Tuning the density of Ba2Si3Ge (Imm2) by varying the strain along [010] under uniaxial stress

We sought the strain along [010] under uniaxial stress at which the density of Ba2Si3Ge (Imm2) reaches 4.69 g/cm³, within 0.01 g/cm³. The density was calculated with PBEsol in VASP. Only -1.5, 0, +1.5 and +3 % are available as settings for the runs.

The run at +3 % gives 4.63 g/cm³. The current result is too low. Because stretching a crystal usually lowers its density, the search moved to 0 %, which gave 4.69 g/cm³. This lies within the tolerance, which ends the search after two runs.